Among 13 crystals that contain iron, one is sought whose volume per atom equals 9.37 Å³, to within 0.20 Å³. Candidates are calculated one after another with PBE, using VASP.

The mean atomic mass of each candidate is already known and is listed in the following table.

```
candidate   structure  mean atomic mass (u)
TbV4Fe8        I4/mmm                 62.27
TaV4FeO12        Cmmm                 35.14
LuFe10P2       P4/nmm                 61.18
EuFe2As2       I4/mmm                 82.70
Mn2FeNi4Pt       P4mm                 74.45
NdFe4C           Pnma                 63.27
FePbO2         P4/mmm                 73.76
LiMg6FeO8      P4/mmm                 21.04
CrFeBSb        Pmn2_1                 60.10
Tb2Fe12P7         P-6                 57.37
Nb4FeP         P4/mcc                 76.41
ZrVFe            Amm2                 66.00
FeNi2Rh          Pmm2                 69.04
```

The choice of candidates rests on earlier findings for crystals that contain iron, according to which their mean atomic masses and volumes per atom mostly increase together.

The first calculation concerns NdFe4C and yields a volume per atom of 13.03 Å³.

Since the value exceeds the target, the search turns to a crystal with a lower mean atomic mass, namely LiMg6FeO8 (21.04 u). The result is 9.45 Å³.

Accordingly, this is the crystal sought, and no further candidates need to be examined.